### Searching crystals with the cubic Laves structure that contain tantalum for a chosen density

This example shows how to search 11 crystals with the cubic Laves structure that contain tantalum for a density of 13.57 g/cm³, to within 0.09 g/cm³, by calculating the density of one candidate at a time with PBE in VASP. The mean atomic mass is already known for all the candidates. It is listed below.

```
candidate  mean atomic mass (u)
Ta2Sn                    160.20
TiTa2                    136.59
K2Ta                      86.38
Ta2Ga                    143.87
Ta2Mo                    152.62
Ta2Br                    147.27
Tm2Ta                    172.94
Ta2Ag                    156.59
Ta2Cr                    137.97
LuTa2                    178.96
ZrTa2                    151.04
```

We can use earlier results for crystals with the cubic Laves structure that contain tantalum here: those with a higher mean atomic mass mostly have a higher density, so this guides the choice. Our first calculation is for Ta2Sn, and it gives 12.86 g/cm³. Too low. Following the rule of thumb, we move to a higher mean atomic mass and try Tm2Ta (172.94 u), which gives 11.74 g/cm³. For Tm2Ta, the result moved away from the target, not towards it. The mean atomic mass clearly does not tell the whole story, so the search goes on. We are below the target, so we go to LuTa2, whose mean atomic mass is higher at 178.96 u. This gives 13.59 g/cm³. The result is near enough to 13.57 g/cm³, and this crystal is the one we wanted.